Search over strain along [0001] under uniaxial stress for a wanted transverse strain in GaInN2 (P3m1)

Goal: the strain along [0001] under uniaxial stress at which GaInN2 (P3m1) has a transverse strain of 0.26 %, within 0.02 %. Calculations with PBE in VASP. The settings are limited to -1, -0.5, +0.5 and +1 %.

Run 1, at +0.5 %, gives -0.12 %. The result so far is too low, and a crystal that is stretched in one direction usually shrinks across it. -1 % is therefore next and gives 0.25 %. Done: -1 % gives 0.25 %, close enough to 0.26 %, in two runs.